For SiPbO3 (cubic perovskite), I searched for the biaxial strain in the (111) plane that gives an in-plane stress of 8.118 GPa within 0.800 GPa, using calculations with PBE in Quantum ESPRESSO. Runs were possible only at -1.6, -0.8, +0.8 and +1.6 %, so I had to choose from these values.

I started at -1.6 % and got -8.826 GPa. The value so far was too low. Since more stretching needs more tensile stress, I moved to -0.8 %, which gave -4.230 GPa. Using the last two runs for a linear estimate, I expected the target at roughly +1.35 %. At +1.6 %, the closest setting I had, the result was 7.566 GPa. So the answer is +1.6 %, where the value is 7.566 GPa. This took three runs.